### Adjustment of pressure to reach a target lattice parameter c in GeBi3SbTe7 (P3m1)

To establish the pressure that gives GeBi3SbTe7 (P3m1) a lattice parameter c of 23.3859 Å, within 0.0400 Å, a series of rev-vdW-DF2 calculations is run in VASP 6.6.1. Calculations are available only at 0, 1, 2 and 4 GPa.

The search begins at 0 GPa, where the result is 23.8989 Å. Pressure usually shortens the lattice parameters, as is known. As the value so far is too high, the search continues with 1 GPa, which produces 23.6122 Å.

A linear estimate from the last two runs places the target at about 1.8 GPa. The run is made at 2 GPa, the nearest available setting, and gives 23.4073 Å. With this result inside the tolerance, the search is complete after three runs.